### Finding the strain along [010] under uniaxial stress that gives Al8In2Sb5P5 (Cm) a chosen volume per atom

At which strain along [010] under uniaxial stress does the volume per atom of Al8In2Sb5P5 (Cm) come to 25.68 Å³, within 0.02 Å³? This is answered with PET-OMAD-S in UPET. Runs are available only at 0, +1.5, +3 and +4.5 %.

A first run is made at 0 %. The result is 25.24 Å³. So far the value is too low. It is known that stretching a crystal usually gives it more volume. The search therefore moves to +1.5 %, which gives 25.39 Å³.

A straight line through the last two points crosses the target at about +4.4 %. The run at +4.5 %, the nearest setting, gives 25.68 Å³. This lies close enough to the target of 25.68 Å³. The search stops after three runs.

Every run described so far appears in the table below, in the order in which it was done.

| strain (%) | volume per atom (Å³) |
|---|---|
| 0 | 25.24 |
| 1.5 | 25.39 |
| 4.5 | 25.68 |